Among 14 crystals of three elements, we look for one with a maximum atomic spin moment of 3.837 μB, to within 0.300 μB. Candidates are calculated one after another with PBEsol in VASP.

From earlier calculations, the candidates have the following mean nearest-neighbour distances:

```json
[
  {"candidate": "Al5CoNi4", "structure": "Cmmm", "mean nearest-neighbour distance (Å)": 2.47},
  {"candidate": "V4Co4N", "structure": "Imm2", "mean nearest-neighbour distance (Å)": 2.01},
  {"candidate": "MnNi6Sn", "structure": "P4/mmm", "mean nearest-neighbour distance (Å)": 2.49},
  {"candidate": "Mn2Ni5Pd", "structure": "Pmmm", "mean nearest-neighbour distance (Å)": 2.49},
  {"candidate": "NbV3S8", "structure": "C2/m", "mean nearest-neighbour distance (Å)": 2.33},
  {"candidate": "EuCuSb", "structure": "P6_3/mmc", "mean nearest-neighbour distance (Å)": 2.79},
  {"candidate": "Ba3EuSi8", "structure": "Cmmm", "mean nearest-neighbour distance (Å)": 2.68},
  {"candidate": "MnPd2Sn", "structure": "Heusler", "mean nearest-neighbour distance (Å)": 2.74},
  {"candidate": "ZrVCl6", "structure": "Fm-3m", "mean nearest-neighbour distance (Å)": 2.41},
  {"candidate": "Eu3In4Pd4", "structure": "I-43m", "mean nearest-neighbour distance (Å)": 2.75},
  {"candidate": "Ti2CoW", "structure": "P4/mmm", "mean nearest-neighbour distance (Å)": 2.62},
  {"candidate": "EuAg4Au", "structure": "Cmmm", "mean nearest-neighbour distance (Å)": 2.84},
  {"candidate": "SrRuO3", "structure": "Imma", "mean nearest-neighbour distance (Å)": 2.07},
  {"candidate": "AlCoPt2", "structure": "R3m", "mean nearest-neighbour distance (Å)": 2.52}
]
```

For crystals of three elements, earlier results link mean nearest-neighbour distance and maximum atomic spin moment: where the mean nearest-neighbour distance is larger, the maximum atomic spin moment is mostly larger. This trend guides the choice. The calculation for Eu3In4Pd4, the first candidate, gives 6.597 μB. This is too high, so the next candidate has a smaller mean nearest-neighbour distance: MnNi6Sn, at 2.49 Å. It gives 3.080 μB. The linear estimate from the last two results places the target near a mean nearest-neighbour distance of 2.55 Å. The closest candidate left is AlCoPt2 (2.52 Å), which yields 1.128 μB. The result for AlCoPt2 moved away from the target, against the rule of thumb. So the mean nearest-neighbour distance is not all that counts, and the search goes on. Since the result is too low, I moved to MnPd2Sn, whose mean nearest-neighbour distance is larger at 2.74 Å. The result is 3.846 μB. This is the crystal sought. It was found after four runs.